## Search among crystals that contain indium for a target transverse speed of sound

This search determines which of 14 crystals that contain indium reaches a transverse speed of sound of 3.40 km/s within 0.06 km/s. The transverse speed of sound is obtained with MACE-MPA-0 in MACE, for one candidate per run. The candidates and their volume per atom, as obtained in earlier calculations:

| candidate | structure | volume per atom (Å³) |
|---|---|---|
| GaIn2As2P | P3m1 | 26.7 |
| ScGaIn4N6 | C2/m | 12.3 |
| Y2InN3 | P-3m1 | 14.2 |
| AlIn2As2P | Imm2 | 26.2 |
| Y3Sc2In3O12 | R3 | 13.5 |
| Al2GaIn3Sb6 | P-4m2 | 32.8 |
| GaIn3Sb4 | Amm2 | 34.5 |
| GaIn4As4P | I-4m2 | 27.9 |
| Ga2InCuO4 | P-6m2 | 12.4 |
| InAlN2 | P3m1 | 13.2 |
| GaIn3As3P | Amm2 | 27.5 |
| Al2GaIn2As2P3 | Pm | 24.1 |
| In4PN3 | P-43m | 18.0 |
| Ga2In2SbAs2P | Pm | 27.4 |

The choice is guided by earlier results for crystals that contain indium: in these, the transverse speed of sound is mostly lower where the volume per atom is larger.

The first candidate is Ga2In2SbAs2P. Its transverse speed of sound is 2.19 km/s.

Since the value falls short of the target, the search moves to a smaller volume per atom. ScGaIn4N6, at 12.3 Å³, gives 3.38 km/s.

This crystal meets the criterion, which concludes the search.